# The volume per atom of crystals that contain selenium and the search for a match

The task is to find which of 13 crystals that contain selenium has a volume per atom of 26.2 Å³, give or take 0.4 Å³. Each candidate is calculated in turn with PBE+D3(BJ), using the unnamed code. The mean atomic mass needs no new calculation, since it is known for every candidate. Here it is.

```
candidate  structure  mean atomic mass (u)
ZrHSe2         P-3m1                    63
InSe            C2/m                    97
SnSe2      CdI2 type                    92
WSe2              C2                   114
SnSe2          P-6m2                    92
GeSe       rock salt                    76
SnSe        GeS type                    99
GeSe        GeS type                    76
MgSe       rock salt                    52
Ga8Se5S3          Pm                    66
P2Se2O        P6/mmm                    47
TiHSe2         P-3m1                    52
ZrSe2      CdI2 type                    83
```

In earlier results for crystals that contain selenium, the mean atomic mass and the volume per atom have mostly risen together, so that a higher mean atomic mass meant a larger volume per atom. The search follows this trend.

First in line is MgSe, with a result of 19.9 Å³.

This is too low, so the next candidate should have a higher mean atomic mass: ZrSe2, with 83 u. It gives 24.3 Å³.

Joining the last two results with a straight line points to a mean atomic mass near 96 u. The closest remaining candidate is InSe, at 97 u, which yields 25.9 Å³.

That result lies within the tolerance, which makes this crystal the one being sought. The search ends after three runs.